One candidate at a time, calculations with PET-MAD-S 1.6 in UPET determine the bulk modulus until one of 12 crystals of three elements gives 138 GPa within 6 GPa. The table below lists the volume per atom for each candidate, taken from earlier calculations.

| candidate | volume per atom (Å³) |
|---|---|
| WMo3N4 (P2/m) | 9.98 |
| Al5InP6 (Pmm2) | 21.31 |
| Ga3BP4 (P-43m) | 17.77 |
| Ga4As3P (Amm2) | 22.16 |
| ZrTi3Si4 (Cc) | 15.59 |
| Cr2MoO9 (Cmmm) | 13.36 |
| TaVSe5 (Pm) | 28.07 |
| Si4GeSn (C222_1) | 22.78 |
| TaNbPd2 (Pmma) | 16.49 |
| Si6GeC3 (R3m) | 13.93 |
| Ti3TaSi4 (Pm) | 14.78 |
| ZnSiBi2 (P3m1) | 31.10 |

Among crystals of three elements, a larger volume per atom mostly goes with a lower bulk modulus, according to earlier results. The search uses this to choose candidates. A calculation for Ti3TaSi4, the first candidate, gives a bulk modulus of 150 GPa. The value is too high, so ZrTi3Si4, with a larger volume per atom of 15.59 Å³, comes next and gives 136 GPa. The crystal therefore fits the target, which ends the search.